# Searching among crystals of space group Imm2 for a wanted longitudinal speed of sound

Which of 15 crystals of space group Imm2 has a longitudinal speed of sound of 6.633 km/s, within 0.200 km/s? To find out, I calculated the longitudinal speed of sound for one candidate at a time. I used SevenNet-0 in SevenNet.

The mean atomic mass is already known for every candidate. It is listed in the table below.

| candidate | mean atomic mass (u) |
|---|---|
| HfSiGePbO8 | 51.20 |
| AlGaIn3P5 | 59.60 |
| SiC | 20.05 |
| In3AsPN | 77.39 |
| Cd2HgSe3 | 110.39 |
| Si2Ge3Sn | 65.46 |
| MgHg2Te2S | 118.79 |
| SnPb2Te2Se | 144.55 |
| GaInCu2O4 | 46.95 |
| AlGaCu2O4 | 35.97 |
| Cd2HgS3 | 86.93 |
| In3SbAsP | 95.35 |
| TaVN2 | 64.98 |
| TaNbC2 | 74.47 |
| Cd2HgTe3 | 134.70 |

We use a trend to guide the search. For crystals of space group Imm2, earlier results link a higher mean atomic mass to a lower longitudinal speed of sound in most cases.

The first candidate is AlGaIn3P5. Its longitudinal speed of sound comes out as 4.999 km/s. The value lies below the target. A crystal with a lower mean atomic mass is therefore next. This is AlGaCu2O4, at 35.97 u. The result is 6.561 km/s. The target of 6.633 km/s is met within the tolerance. The search over crystals took two runs.